Control of mean nearest-neighbour distance in GaAlP2 (R3m) by biaxial strain in the (0001) plane

The task is to find the biaxial strain in the (0001) plane at which GaAlP2 (R3m) has a mean nearest-neighbour distance of 2.3974 Å, to within 0.0001 Å. Calculations with PBE, run in GPAW 26.7.0, are used for this. Only the settings 0, +1.2, +2.4 and +3.6 % can be computed.

The search starts at 0 %. The result there is 2.3887 Å.

The current value is too low, and stretching a crystal usually moves its atoms apart. Accordingly, +1.2 % is chosen next. It gives 2.3961 Å.

Continuing in the same direction, the next run is at +2.4 %, giving 2.3974 Å.

This agrees with the target of 2.3974 Å to within the tolerance, which ends the search after three runs.